**Tuning the band gap of PbSeO3 (single layer) by varying the biaxial strain in its plane**

Goal: the biaxial strain in its plane at which PbSeO3 (single layer) has a band gap of 5.631 eV, within 0.005 eV. Calculations with PBE0@PBE in GPAW. Structures were relaxed beforehand with PBEsol. Choice of setting is restricted to -0.75, 0, +0.75 and +1.5 %.

Beginning at 0 %: 5.662 eV. Too high. A second run at +1.5 % shows which way to go. It gives 5.597 eV.

By a linear estimate the target lies at about +0.72 %. Next run at +0.75 %, the nearest setting: 5.629 eV. The target of 5.631 eV is met within tolerance, so the search stops here.